We seek the strain along [1-100] under uniaxial stress at which Si2GeSn (P3m1) has a volume per atom of 24.47 Å³, to within 0.01 Å³, and we use GFN1-xTB in tblite 0.8.0 to find it. The setting must come from the list -2.25, -1.5, -0.75 and 0 %, as these are the only values at which a run is possible.

A first calculation at 0 % returns 24.55 Å³. The value so far is too high. Since stretching a crystal usually gives it more volume, the next run moves to -1.5 %, which gives 24.39 Å³. Drawing a straight line through the last two results, we expect the target at about -0.75 %. The nearest setting we can use is -0.75 %, which yields 24.47 Å³. The value falls within the tolerance, which concludes the search.

The table that follows records each of these runs, arranged in the order in which they took place.

| strain (%) | volume per atom (Å³) |
|---|---|
| 0 | 24.55 |
| -1.5 | 24.39 |
| -0.75 | 24.47 |